Search among 8 crystals that contain aluminium for a transverse speed of sound of 4.569 km/s (tolerance 0.050 km/s). Each candidate run separately, PBEsol in the unnamed code. Candidates with their volume per atom, as calculated before:

```
candidate,structure,volume per atom (Å³)
Ti2AlO5,Cmcm,10.7
AlGaPN,Pmm2,15.1
Al5InAs6,C222,23.6
AlGa3In2N6,P1,12.4
Al2GaAg3O6,C2/m,11.3
AlGaBSb3,Imm2,24.9
Al5As4P,Imm2,22.3
AlGaSbAs,Pmm2,25.7
```

Guide for the search: in earlier results for crystals that contain aluminium, transverse speed of sound mostly falls as volume per atom rises, a larger volume per atom going with a lower transverse speed of sound.

AlGaPN first. Result 4.060 km/s. Below target, so smaller volume per atom next: Ti2AlO5, volume per atom 10.7 Å³, gives 4.535 km/s. This crystal fits. No further candidates checked.